**Screening crystals that contain hafnium by band gap**

Among 10 crystals that contain hafnium, one with a band gap of 1.283 eV within 0.070 eV is the goal. We compute the band gap candidate by candidate with HSE06 in the unnamed plane-wave code. We take the geometries from an earlier relaxation with rVV10. Each candidate's mean atomic mass is known in advance, as the following table shows.

<table>
<tr><th>candidate</th><th>structure</th><th>mean atomic mass (u)</th></tr>
<tr><td>HfSnTe2Se2</td><td>P2/m</td><td>118.39</td></tr>
<tr><td>HfWTe2S2</td><td>P3m1</td><td>113.61</td></tr>
<tr><td>HfTiGe2Te8</td><td>Cm</td><td>116.03</td></tr>
<tr><td>Hf3WTe4S4</td><td>P3m1</td><td>113.16</td></tr>
<tr><td>Hf3TiS8</td><td>P-3m1</td><td>69.98</td></tr>
<tr><td>HfSnSeS3</td><td>P3m1</td><td>78.73</td></tr>
<tr><td>ZrHf3S8</td><td>P-3m1</td><td>73.60</td></tr>
<tr><td>Hf3SnS8</td><td>P-3m1</td><td>75.89</td></tr>
<tr><td>Hf3WTe3Se5</td><td>P3m1</td><td>124.75</td></tr>
<tr><td>HfGe3Sn2O9</td><td>P4mm</td><td>51.85</td></tr>
</table>

Earlier results for crystals that contain hafnium show that those with a higher mean atomic mass mostly have a smaller band gap, and this guides the choice of the next candidate.

First in line is HfTiGe2Te8, with a calculated band gap of 0.681 eV. The value lies below the target, and Hf3WTe4S4, with a lower mean atomic mass of 113.16 u, comes next. The calculation yields 0.000 eV. The calculation for Hf3WTe4S4 departs from the target instead of approaching it. Other factors besides the mean atomic mass clearly play a part, and the search proceeds. To raise the result, the next candidate is Hf3SnS8, whose mean atomic mass of 75.89 u is lower. It gives 1.751 eV. The linear estimate from the two latest results points to a mean atomic mass near 85.85 u. The closest remaining candidate is HfSnSeS3, at 78.73 u, which yields 1.296 eV. This crystal is the one the search looks for, so the search ends.